At which biaxial strain in the (10-10) plane the mean nearest-neighbour distance of Ti2O3 (R-3c) reaches 2.0224 Å, within 0.0003 Å, is determined below by a series of MACE-MPA-0 calculations in MACE. The available runs are restricted to the settings -0.5, 0, +0.5 and +1 %.

A first calculation at 0 % gives 2.0215 Å. As the current value is too low and stretching a crystal usually moves its atoms apart, the search moves to +0.5 %. The result there is 2.0231 Å. No available setting reproduces the target of 2.0224 Å within the tolerance. It lies between the results for the neighbouring settings 0 % and +0.5 %, of which +0.5 % is closer, with 2.0231 Å. Linear interpolation between the two gives about +0.28 %.